For PbSb2O6 (P-31m), the biaxial strain in the (0001) plane was sought at which the calculated maximum zone-centre phonon frequency without LO shift equals 646.94 cm⁻¹ within 2.00 cm⁻¹. All runs used PBEsol in VASP 6.6.1. Only the settings -1, 0, +1 and +2 % were accessible in the calculations.

At 0 %, the initial value is 640.21 cm⁻¹. To see which way to move from a value that is too low, the setting is changed to -1 %, where the result is 651.48 cm⁻¹. Although 646.94 cm⁻¹ falls between the results for the neighbouring settings -1 % and 0 %, neither comes within the tolerance. Of the two, -1 % is closer, giving 651.48 cm⁻¹. Interpolating linearly between them places the target at about -0.6 %.